Adjustment of biaxial strain in the (0001) plane toward a set mean nearest-neighbour distance for Hf2TiNbN4 (R3m)

The mean nearest-neighbour distance of Hf2TiNbN4 (R3m) was to be brought to 2.198 Å, within 0.001 Å, by choosing the biaxial strain in the (0001) plane. Each run used PBEsol in VASP. Runs were possible only at -2, -1, 0, +1 and +2 %.

At +1 %, the first run gave 2.191 Å.

The last value came out too low. As stretching a crystal usually moves its atoms apart, the appropriate side was clear, and +2 % produced 2.198 Å. The result fell inside the tolerance, so no further runs were made. The search took two runs.